**Searching films that contain sulfur for a target electron affinity**

Which of 11 films that contain sulfur has an electron affinity of 3.02 eV, within 0.05 eV? Candidates are calculated one at a time with r2SCAN in VASP.

Known band gaps of the candidates, taken from earlier calculations:

```json
[
  {"candidate": "TlS(100)", "crystal structure": "I4/mcm", "film": "7.7 Å", "band gap (eV)": 1.686},
  {"candidate": "MgZn4S5(11-20)", "crystal structure": "R3m", "film": "3.9 Å", "band gap (eV)": 3.574},
  {"candidate": "Zn3SO2(110)", "crystal structure": "Cmc2_1", "film": "5.1 Å", "band gap (eV)": 2.460},
  {"candidate": "CuAgS(010)", "crystal structure": "Pnma", "film": "5.9 Å", "band gap (eV)": 1.753},
  {"candidate": "CdPb2S3(100)", "crystal structure": "Immm", "film": "8.0 Å", "band gap (eV)": 1.652},
  {"candidate": "Be4CdSe2S3(11-20)", "crystal structure": "R3m", "film": "5.4 Å", "band gap (eV)": 2.899},
  {"candidate": "CuInS2(110)", "crystal structure": "I-42d", "film": "5.8 Å", "band gap (eV)": 1.212},
  {"candidate": "Zn2BeSeS2(010)", "crystal structure": "Imm2", "film": "5.6 Å", "band gap (eV)": 2.698},
  {"candidate": "ZrSnS4(110)", "crystal structure": "Imma", "film": "10.3 Å", "band gap (eV)": 1.387},
  {"candidate": "InCd2CuS4(100)", "crystal structure": "I-42m", "film": "14.1 Å", "band gap (eV)": 0.930},
  {"candidate": "Ag2S3(100)", "crystal structure": "Fdd2", "film": "15.0 Å", "band gap (eV)": 1.165}
]
```

Previous data on films that contain sulfur link a larger band gap to a smaller electron affinity in most cases, and that steers which candidate comes next.

1. Zn3SO2(110) is calculated first and gives 4.05 eV.
2. The result lies above the target, so the search moves to a larger band gap. MgZn4S5(11-20), at 3.574 eV, gives 2.90 eV.
3. With the value too low, Be4CdSe2S3(11-20) comes next for its smaller band gap of 2.899 eV, and it gives 3.53 eV.

Result of this search: none. From the three runs and the rule that steered them, the wanted crystal should have a band gap of at least 2.899 eV and at most 3.574 eV. Checking the untried candidates turned up none in that range. Of the results obtained, the closest was MgZn4S5(11-20)'s, 2.90 eV.